Search over biaxial strain in the (0001) plane for a chosen volume per atom in Si9GeC2 (P3m1)

The volume per atom of Si9GeC2 (P3m1) is to be brought to 17.207 Å³, within 0.040 Å³, by adjusting the biaxial strain in the (0001) plane. Each setting is calculated with PET-MAD-S 1.6 using UPET. Calculations are available only at the following settings: 0, +0.75, +1.5 and +2.25 %.

The search begins at +1.5 %, which gives 17.488 Å³.

The next run uses 0 % and gives 17.088 Å³. This choice follows from the value so far being too high, since stretching a crystal usually gives it more volume.

On a straight line through the two latest runs, the target falls at about +0.45 %. At +0.75 %, the nearest setting, the value is 17.284 Å³.

The search ends without a suitable setting. The target of 17.207 Å³ lies between the results for the adjacent settings 0 % and +0.75 %, yet both fall outside the tolerance. The closer of the two is +0.75 %, with 17.284 Å³. A straight line between them reaches the target at roughly +0.46 %.